### The ionisation energy of single layers and the search for a target value

The aim is to find, among 14 single layers, a crystal whose ionisation energy is 5.336 eV within 0.070 eV. Each candidate is calculated in turn with SCAN in VASP. Before these calculations, all structures had been relaxed with PBE+D3(BJ).

Each candidate's band gap is known from earlier calculations and appears in the following table.

```
candidate,band gap (eV)
ZrS2,1.42
Sb4Te3Se3,0.71
BiSbTe2Se,0.89
Sb2S3,1.52
Bi2Sb2Te3S3,0.87
MoSe2,1.65
BiSbTeSe2,1.03
Bi2Te2Se,1.05
ZrHf2S6,1.46
MoS2,1.87
WS3,1.28
BiSbTe3,0.89
CdCl2,4.55
SnS2,1.86
```

Within single layers, band gap and ionisation energy mostly rise together in earlier results, with a larger band gap giving a higher ionisation energy. This guides which candidate comes next.

Calculated first, WS3 gives an ionisation energy of 6.038 eV. That is too high, so a crystal with a smaller band gap comes next: Sb4Te3Se3, with 0.71 eV. It gives 5.228 eV. A straight line through the last two results puts the target at a band gap of about 0.79 eV. Of those left, Bi2Sb2Te3S3 comes nearest (0.87 eV), and it gives 5.582 eV. No untried candidate has a band gap between 0.71 eV and 0.87 eV, which is where the results so far and the search rule put the wanted crystal. The search therefore stops. Its closest result was 5.228 eV, for Sb4Te3Se3.